The aim is to find, among 8 crystals that contain arsenic, one with a minimum direct gap of 1.102 eV, give or take 0.040 eV. Candidates are calculated one by one with r2SCAN in VASP 6.6.1. From previous calculations, the volume per atom of every candidate is known. The table lists them.

```
candidate             volume per atom (Å³)
AlIn5As5P (Pm)                      26.976
YInAsN (P3m1)                       22.788
Ga4As3P (I-42m)                     22.075
MgVAsO6 (Cm)                        12.200
BaZn2AsP (P4mm)                     25.874
Zr2As2S (P-3m1)                     24.162
AlGa5Sb4As2 (Cm)                    26.837
MgSnAsP (I2_12_12_1)                26.229
```

Previous results for crystals that contain arsenic point to a simple pattern. Where the volume per atom is larger, the minimum direct gap is mostly smaller, and the search follows that.

Candidate one is MgVAsO6, and it gives 2.543 eV. That is too high, so a crystal with a larger volume per atom is next: Ga4As3P, whose volume per atom is 22.075 Å³. It gives 1.278 eV. The last two results, taken on a straight line, suggest a volume per atom of roughly 23.449 Å³. Nearest to that among the rest is YInAsN (22.788 Å³), giving 1.271 eV. Above target. Next is Zr2As2S, chosen for its larger volume per atom (24.162 Å³), and it gives 1.082 eV. That is a match, which ends the search after four runs.